# Volume per atom of Y2C (R-3m) as a function of strain along [0001] under uniaxial stress

Target: a volume per atom of 23.45 Å³ (within 0.05 Å³) for Y2C (R-3m). The strain along [0001] under uniaxial stress is varied and each setting is calculated with PET-OMat-S in UPET 0.3.1. The entries for this crystal cover -3, -1.5, 0, +1.5 and +3 % and no other settings.

At 0 %, the starting point, the result is 22.90 Å³.

The value so far is too low. Since stretching a crystal usually gives it more volume, the next run uses +3 %, which gives 23.43 Å³. This is within the tolerance of the target, and the search ends after two runs.